There are 10 crystals that contain sodium to choose from, and the target is a maximum zone-centre phonon frequency without LO shift of 505 cm⁻¹, within 30 cm⁻¹. Each candidate gets its own SevenNet-l3i5 calculation in SevenNet 0.13.0. Earlier calculations already give the volume per atom of each candidate, as the table shows.

| candidate | volume per atom (Å³) |
|---|---|
| KNa2AsO4 (I-42m) | 15.840 |
| Na5In3O4 (Pmm2) | 18.556 |
| BaNaVF6 (P312) | 17.273 |
| Na3Sc3Ga2N6 (P-6) | 13.807 |
| RbNaSe (half-Heusler) | 36.452 |
| NaAg2 (cubic Laves) | 21.820 |
| NaCuRe2O8 (I-4) | 15.416 |
| KNaNbVO6 (Pmmm) | 12.118 |
| Na2O (Pn-3m) | 21.702 |
| K2Na2I2O (I4/mmm) | 32.391 |

Earlier results for crystals that contain sodium show that those with a larger volume per atom mostly have a lower maximum zone-centre phonon frequency without LO shift, which helps guide the choice.

1. A calculation for Na3Sc3Ga2N6 opens the search and yields 592 cm⁻¹.
2. Above the target, then. Next in line is KNa2AsO4, chosen for its larger volume per atom of 15.840 Å³, and it gives 755 cm⁻¹.
3. Against expectation, KNa2AsO4 lands further from the target. Clearly volume per atom alone does not decide the outcome, and the search continues. Since the value is above the target, NaAg2 follows, its volume per atom of 21.820 Å³ being larger. It returns 183 cm⁻¹.
4. The last two points suggest, along a straight line, a volume per atom near 18.454 Å³. Among those left, Na5In3O4 is closest at 18.556 Å³, and its result is 418 cm⁻¹.
5. By a linear estimate from the last two results, the target lies near a volume per atom of 17.348 Å³. The closest remaining candidate is BaNaVF6, at 17.273 Å³, which yields 503 cm⁻¹.

This crystal fits, and the search ends here.